**Which pressure yields the wanted lattice parameter c in SiGe (Pmma)**

At what pressure does the lattice parameter c of SiGe (Pmma) reach 5.55 Å, within 0.01 Å? Calculations with SCAN in GPAW 26.7.0 answer this. Calculations can be done for 0, 1.5, 3 and 6 GPa and for no other setting.

A first calculation at 3 GPa gives 5.48 Å.

So far the result is too low. We know that pressure usually shortens the lattice parameters. That points to 0 GPa, which gives 5.54 Å. The target is 5.55 Å, and this result lies within the tolerance. We stop here.